Setting the mean nearest-neighbour distance of V (bcc) through the thickness of a film with (111) faces

We want to know at which thickness of a film with (111) faces the mean nearest-neighbour distance of V (bcc) comes to 2.466 Å, give or take 0.010 Å. The calculations were done with r2SCAN+D3(BJ) in the unnamed plane-wave code. Keep in mind that we can run it at 3.4, 7.7, 12 and 16.2 Å, and at no other setting.

The first run, at 7.7 Å, gave 2.391 Å. That is too low, and from one run alone it isn't clear which way to go, so the second run was at 16.2 Å. It gave 2.466 Å. This result is close enough to 2.466 Å, so no further runs are needed. The search took two runs in total.